## Choosing from crystals of space group I4mm on the basis of shear modulus

The task is to find, among 10 crystals of space group I4mm, one with a shear modulus of 30.8 GPa to within 3.0 GPa. Candidates are calculated one by one with PET-OMat-S in UPET. Values of the mean nearest-neighbour distance from earlier calculations are given for each candidate in the table below.

| candidate | mean nearest-neighbour distance (Å) |
|---|---|
| Hf4Si4P2ICl | 2.679 |
| Sc2Hf2Cu3Ag | 2.816 |
| HfPdBi | 2.911 |
| ZrTiAl6 | 2.789 |
| LuCo2GeSn | 2.496 |
| Al2NiAgRu | 2.562 |
| TiTaNb5N7 | 2.176 |
| Cu2AuPdSn2 | 2.694 |
| GaFeMo | 2.523 |
| Al8CoPtRh4Ru2 | 2.567 |

In earlier results for crystals of space group I4mm, those with a larger mean nearest-neighbour distance have mostly shown a lower shear modulus. The search makes use of this.

Al8CoPtRh4Ru2 is taken first. Its shear modulus is 99.4 GPa. The value lies above the target, so HfPdBi, whose mean nearest-neighbour distance of 2.911 Å is larger, is calculated next, giving 19.6 GPa. From the last two results, a linear estimate suggests a mean nearest-neighbour distance of about 2.863 Å. The remaining candidate nearest to this is Sc2Hf2Cu3Ag (2.816 Å), giving 30.2 GPa. As the value meets the target of 30.8 GPa within the tolerance, the search ends with this crystal.